The task is to find out at which share of Zr replaced by Ti the lattice parameter a of ZrO2 (P4_2/nmc) equals 3.48 Å, within 0.02 Å, using calculations with PBE in GPAW. Only the settings 0, 25, 50, 75 and 100 % can be used for the runs, so we have to pick from this list.

For a start, we try 0 %, which gives 3.61 Å. Here is what we know so far: the first run used the end of the range, and its value is too high. The remaining settings all lie on one side of it. Trying 50 % next, we get 3.53 Å. If we draw a straight line through the last two results, it hits the target at about 81 %. We run the nearest available setting, 75 %, and get 3.45 Å. Neither 50 % nor 75 % gets within the tolerance, even though the target of 3.48 Å lies between their results and no setting lies between them. We take 75 % as the closest, with 3.45 Å. For a rough idea, a straight line between the two results meets the target at about 66 %.